The task is to find the biaxial strain in the (010) plane at which NiSb2 (Pnnm) has an in-plane stress of -1.614 GPa, within 0.300 GPa, using PBEsol calculations in the unnamed plane-wave code. Not every setting is open to calculation. Runs can be carried out at -1.6, -0.8, +0.8 and +1.6 % only.

At +0.8 %, the starting point, the result is 1.545 GPa. It is well established that more stretching needs more tensile stress. Given that the current value is too high, -0.8 % is the natural next choice, and it yields -1.621 GPa. Close enough: the search is complete.